Out of 12 crystals that contain nitrogen, which has an elastic constant C11 of 245.98 GPa, within 10.00 GPa? I computed candidates one after another with r2SCAN in the unnamed code.

Earlier calculations give the volume per atom of each candidate:

```
candidate         volume per atom (Å³)
Cu3N (ReO3 type)                 13.58
YGa3N4 (Pm-3m)                   11.11
WN2 (P-6m2)                       9.52
YIn2N3 (P-3m1)                   13.27
In6AsN5 (P31m)                   17.25
Sc3InN (Pm-3m)                   17.68
InAlN2 (P4/mmm)                  10.72
In4PN3 (P-43m)                   17.84
LaIn2N3 (P-3m1)                  14.45
Mg2SiSnN4 (I-4)                  12.18
ZrMo3N4 (P-6m2)                  10.51
Ti3NbN4 (P4/mmm)                  9.83
```

Going by past results for crystals that contain nitrogen, those with a larger volume per atom mostly show a lower elastic constant C11, and the candidate is chosen accordingly.

First up: Cu3N, giving 268.18 GPa. Since the value is too high, the next candidate is LaIn2N3, whose volume per atom is larger (14.45 Å³). Result: 251.63 GPa. That is the one, so no further candidates need to be checked.